Dependence of the volume per atom of Si4SnC5 (P3m1) on biaxial strain in the (11-20) plane

Calculations with MACE-MPA-0+D3(BJ) in MACE are used to determine the biaxial strain in the (11-20) plane at which Si4SnC5 (P3m1) has a volume per atom of 11.49 Å³, within 0.01 Å³. Calculations are available only at 0, +0.5, +1 and +1.5 %, so the question can be answered only for these settings.

At +1.5 %, the initial calculation yields 11.66 Å³. Given that stretching a crystal usually gives it more volume, and that the present value is too high, the setting +0.5 % follows. Its result is 11.48 Å³.

The result is close enough to the target value of 11.49 Å³, so the search ends after two runs. Between the runs, interpolation gives about +0.556 % as the setting for exactly 11.49 Å³.